**Finding a target band gap among crystals that contain aluminium**

This section describes a search among 11 crystals that contain aluminium for a band gap of 0.852 eV, allowing 0.100 eV. Candidates are calculated one at a time with PBE in Quantum ESPRESSO.

Before the search begins, the mean atomic mass is known for all candidates. The values are listed below.

```
candidate  structure  mean atomic mass (u)
ZrAl          P4/mmm                 59.10
AlB3N4           R3m                 14.43
ScAl2GaN4       P4mm                 28.08
YAlGaN3           Cc                 37.94
Al2Ga2P3N         C2                 37.54
Ta5Al2C3        R-3m                 99.47
Al4InP5          R3m                 37.76
Cr2Al         I4/mmm                 43.66
Lu2AlGaO6         Cm                 54.26
AlBN2          P-4m2                 16.45
TiNbAlC       P6_3mc                 44.94
```

We know from earlier results that, within crystals that contain aluminium, a higher mean atomic mass usually comes with a smaller band gap, and we let this guide the choice.

Starting with Ta5Al2C3, we obtain a band gap of 0.000 eV. Since the value is too low, we choose ZrAl, which has a lower mean atomic mass of 59.10 u. The calculation yields 0.000 eV. To raise the value, the next candidate is TiNbAlC, with a lower mean atomic mass, namely 44.94 u. Its result is 0.000 eV. This is too low, so the next candidate should have a lower mean atomic mass. We take ScAl2GaN4, with a mean atomic mass of 28.08 u, and obtain 0.809 eV. This value lies within the tolerance of the target, so this crystal is the one we were looking for.